This section determines the thickness of a film with (001) faces at which the mean nearest-neighbour distance of Li2TiF6 (P4_2/mnm) reaches 1.888 Å, within 0.001 Å. The answer is obtained from PBEsol calculations in Quantum ESPRESSO 7.5. The available runs are restricted to the settings 4.5, 8.9, 13.4 and 17.8 Å.

The search starts at 17.8 Å, where the result is 1.891 Å. Because the initial run was made at the extreme setting and its value was too high, the search could continue in one direction only. At 8.9 Å the value is 1.879 Å. The target lies between the results at 8.9 Å and 17.8 Å, so the next run is at 13.4 Å, between the two. It gives 1.888 Å. This meets the target within the tolerance, and the search is concluded.